## Finding the biaxial strain in the (010) plane that gives CrSb2 (Pnn2) a wanted mean nearest-neighbour distance

For CrSb2 (Pnn2) I look for the biaxial strain in the (010) plane that brings the mean nearest-neighbour distance to 2.694 Å within 0.004 Å. The runs are PET-OMat-S calculations done in UPET 0.3.1. Only the settings -3, -1.5, 0, +1.5 and +3 % are open to calculation.

I start at 0 % and obtain 2.721 Å. The value so far is too high. Since stretching a crystal usually moves its atoms apart, I move to -3 %, which gives 2.665 Å. The linear estimate through the last two points is -1.4 %. Taking the nearest available setting, -1.5 %, I obtain 2.692 Å. This is within the tolerance, so I stop here.